# Reaching a chosen Fermi velocity in Nb2VRe (P2/m) by adjusting the strain along [010] under uniaxial stress

For Nb2VRe (P2/m), the strain along [010] under uniaxial stress giving a Fermi velocity of 5.297 ×10⁵ m/s within 0.010 ×10⁵ m/s is sought through PBE calculations in CP2K 2026.2. Geometry relaxation had been carried out with PBEsol before these calculations. We considered exclusively the values -1, 0, +1 and +2 %.

Initially, at +2 %, the value is 5.017 ×10⁵ m/s.

Starting from the outermost setting produced a result that was too low. This leaves one side of the range, and +1 % is tried next, giving 5.137 ×10⁵ m/s.

The linear estimate from the last two runs is about −0.3 %. At 0 %, nearest to it, the result is 5.234 ×10⁵ m/s.

Following a straight line through the latest pair of runs points to roughly −0.6 %. The calculation at −1 % returns 5.297 ×10⁵ m/s.

This lies within the tolerance of the target, so the search ends after four runs.